The task was to determine the thickness of a film with (110) faces that brings the density of states near the Fermi level of TiRu (CsCl type) to 0.571 states/eV per atom within 0.010 states/eV per atom. I used r2SCAN in GPAW 26.7.0 for this. The calculations can only be carried out at 4.3, 8.6, 12.9 and 17.2 Å, so the answer is limited to these settings.

A first run at 17.2 Å gave a value of 0.452 states/eV per atom. 8.6 Å was tried next, because the first run, made at the end of the range of settings, gave a value that was too low and left candidates on one side only. It gave 0.650 states/eV per atom. The results at 8.6 Å and 17.2 Å bracket the target. The next run, at 12.9 Å between them, gave 0.576 states/eV per atom. With this result the target is met within the tolerance, after three runs.